One candidate at a time, r2SCAN calculations in VASP 6.6.1 are used to find which of 9 crystals that contain palladium reaches an entropy at 298 K of 42.6 J/(K·mol of atoms), to within 0.5 J/(K·mol of atoms).

Candidates and their mean atomic masses, known in advance:

```
candidate	structure	mean atomic mass (u)
K2PdCl4	P4/mmm	46.6
Al2Pd	antifluorite	53.5
Al3Pd5	Cmmm	76.6
ZrPdSi	Pnma	75.2
InPd3	Cu3Au type	108.5
In2Pd	antifluorite	112.0
CoPdO2	R-3m	49.3
TaPd	P4/mmm	143.7
Ga2Pd	antifluorite	82.0
```

The selection was guided by earlier results for crystals that contain palladium, according to which those with a higher mean atomic mass mostly have a higher entropy at 298 K. The search begins with Al2Pd, which gives 28.5 J/(K·mol of atoms). Since the result is too low, InPd3 follows, its mean atomic mass being higher at 108.5 u. It gives 39.4 J/(K·mol of atoms). To raise the value, In2Pd is calculated (mean atomic mass 112.0 u, higher): 42.7 J/(K·mol of atoms). With this result the search ends, since this crystal is the one being looked for.